**Finding the pressure that gives a target maximum zone-centre phonon frequency without LO shift for CuI (zinc blende)**

Target: maximum zone-centre phonon frequency without LO shift of CuI (zinc blende) equal to 143.7 cm⁻¹ within 0.8 cm⁻¹, varying pressure. Method PET-OMAD-S, code UPET 0.3.1. Only 0, 0.5, 1 and 2 GPa can be run, and nothing in between.

At 1 GPa the result is 151.5 cm⁻¹. Above the target, and one run cannot tell which way to move. At 0 GPa: 143.6 cm⁻¹.

That is within the tolerance of the target, so the search stops here after two runs. If exactly 143.7 cm⁻¹ is wanted, interpolating the runs gives roughly 0.013 GPa.